### Identifying a crystal with a chosen band gap among crystals that contain tin

Which of 9 crystals that contain tin has a band gap of 1.36 eV, within 0.06 eV? We calculate the band gap one candidate at a time with LDA in GPAW 26.7.0. Before the calculations, each crystal structure was relaxed with r2SCAN.

Each candidate's mean atomic mass, known in advance, is given in the table.

| candidate | mean atomic mass (u) |
|---|---|
| GeSnPbC (Pmm2) | 102.64 |
| Si5SnC6 (C2) | 27.60 |
| WMoSn2O10 (Pm) | 48.37 |
| ZnSn2O3 (C2/m) | 58.47 |
| AuSn4 (I4_1/a) | 134.36 |
| Ni2AgSn (F-43m) | 85.99 |
| TiSi2SnO8 (Pmmm) | 29.23 |
| SnS2 (I-42d) | 60.94 |
| Sn4Se5S3 (Cm) | 80.49 |

The choice of the next candidate follows a trend seen in earlier results for crystals that contain tin: a higher mean atomic mass mostly accompanies a smaller band gap. Starting with GeSnPbC, we obtain a band gap of 0.00 eV. This is too low, so a crystal with a lower mean atomic mass follows: TiSi2SnO8, with 29.23 u. It gives 1.22 eV. Too low: the next candidate needs a lower mean atomic mass. Si5SnC6, at 27.60 u, yields 1.38 eV. With the target of 1.36 eV met, this crystal is the one sought, found after three runs.